We have 10 crystals of space group P6_3 and want one with a volume per atom of 19.90 Å³, give or take 0.40 Å³. Each candidate gets its own PBE calculation in VASP.

For each candidate, the table lists the mean atomic mass, which is known beforehand.

```json
[
  {"candidate": "LiIO3", "mean atomic mass (u)": 36.4},
  {"candidate": "NaLiSO4", "mean atomic mass (u)": 18.0},
  {"candidate": "CsAlSiO4", "mean atomic mass (u)": 36.0},
  {"candidate": "Dy3AlFeS7", "mean atomic mass (u)": 66.2},
  {"candidate": "Dy3AlCoS7", "mean atomic mass (u)": 66.5},
  {"candidate": "Tb3GaCoS7", "mean atomic mass (u)": 69.2},
  {"candidate": "RbAlSiO4", "mean atomic mass (u)": 29.2},
  {"candidate": "InI3O9", "mean atomic mass (u)": 49.2},
  {"candidate": "Dy3GaNiSe7", "mean atomic mass (u)": 97.4},
  {"candidate": "Ho3Mn2Te3Se4", "mean atomic mass (u)": 108.6}
]
```

Earlier data on crystals of space group P6_3 suggest that the mean atomic mass and the volume per atom rise together: a higher mean atomic mass mostly comes with a larger volume per atom. The choice of candidates follows this.

CsAlSiO4 goes first, with a volume per atom of 16.66 Å³. Since the value lies below the target, we choose Dy3AlFeS7 for its higher mean atomic mass, 66.2 u. Its result is 20.00 Å³. The result meets the target of 19.90 Å³, so this crystal is the answer.